**Value of strain along [100] under uniaxial stress giving a required mean nearest-neighbour distance for TiTa2C3 (C2/m)**

Sought: the strain along [100] under uniaxial stress at which TiTa2C3 (C2/m) has a mean nearest-neighbour distance of 2.147 Å, within 0.004 Å. Calculated with PBE in SIESTA 5.4.2. The settings open to calculation are -4.5, -3, -1.5 and 0 %, and no others.

A first run at 0 % yields 2.198 Å. The current value is too high. It is known that stretching a crystal usually moves its atoms apart. The next setting is therefore -3 %, giving 2.145 Å.

The result is within the tolerance, and the search stops. Interpolation between the runs puts exactly 2.147 Å at about -2.89 %.